The volume per atom across crystals that contain zirconium: a search for one value

We search 12 crystals that contain zirconium for a volume per atom of 11.1 Å³, within 0.4 Å³, calculating one candidate at a time with optB88-vdW in SIESTA. For each candidate, the table gives the known mean atomic mass.

```
candidate    structure  mean atomic mass (u)
KSrZrNbO6        F-43m                    41
BaNaZrNbO6       F-43m                    44
ZrHg3       Cu3Au type                   173
Sr2ZrTiO6       P4/mcc                    41
Zr3TiS8           Amm2                    48
BaSrZrHfO6        Pmmm                    59
ZrNbTe2S2        P-6m2                    84
ZrSiO4        I4_1/amd                    31
Zr4HfN5           R-3m                    61
Ba2ZrTiO6        Fm-3m                    51
ZrHfSi2O8        I-4m2                    38
Sr2ZrSnO6         I4/m                    48
```

Earlier results on crystals that contain zirconium point to a trend: where the mean atomic mass is higher, the volume per atom is mostly larger. This trend guides the choice. Our first choice, BaSrZrHfO6, yields 14.6 Å³. The value is too high. Next comes ZrSiO4, whose mean atomic mass of 31 u is lower, and it gives 11.2 Å³. So this is the crystal we want. The search takes two runs in total.